**Setting biaxial strain in the (0001) plane so that LaYO3 (P-3m1) has the wanted band gap**

The aim is to find the biaxial strain in the (0001) plane at which LaYO3 (P-3m1) has a band gap of 5.639 eV, to within 0.009 eV. The runs use HSE06@PBE in GPAW. All structures used here come from a prior relaxation with LDA. Only the settings -1.6, -0.8, 0, +0.8 and +1.6 % are available, so the search is limited to these values.

The first run, at 0 %, gives 5.684 eV. That is too high. One run does not show which way to go, so a second run follows at −1.6 %. It gives 5.781 eV.

The linear estimate from the last two runs puts the target near +0.74 %. We run at +0.8 %, the closest setting available, and get 5.639 eV. This meets the target of 5.639 eV within the tolerance. The search is complete.